**Ionisation energy of LiAlS2 (R3m) as a function of thickness of a film with (11-20) faces**

For LiAlS2 (R3m), we searched for the thickness of a film with (11-20) faces at which the ionisation energy equals 6.03 eV to within 0.01 eV, using vdW-DF-cx as implemented in SIESTA. We did not relax the structures again. They had already been relaxed with PBEsol. The setting can take only the values 5.6, 7.5, 9.4 and 11.3 Å, and no other values were available for the calculations.

At 9.4 Å, the first calculation yields 5.88 eV.

Because the value is too low and one run gives no direction, we made a second run at 11.3 Å. This yields 5.85 eV.

The change was in the wrong direction, so we tried 7.5 Å, on the opposite side. This gives 6.03 eV.

That result lies within the tolerance, so the search stops after three runs.